# Finding the pressure that gives Cd2TeSe (P3m1) the wanted volume per atom

Using LAMMPS with bond-order, I looked for the pressure at which the volume per atom of Cd2TeSe (P3m1) came to 28.2 Å³, allowing a deviation of 0.2 Å³. Runs were possible at 0, 2, 4 and 8 GPa and at no other settings.

Starting at 0 GPa, I got 30.7 Å³.

Since pressure lowers the volume per atom and the current value was too high, the next run went to 2 GPa. That run gave 29.2 Å³.

Drawing a straight line through the last two results put the target at roughly 3.3 GPa, so I ran the closest available setting, 4 GPa. It gave 28.2 Å³.

The result was within the tolerance, which ended the search after three runs.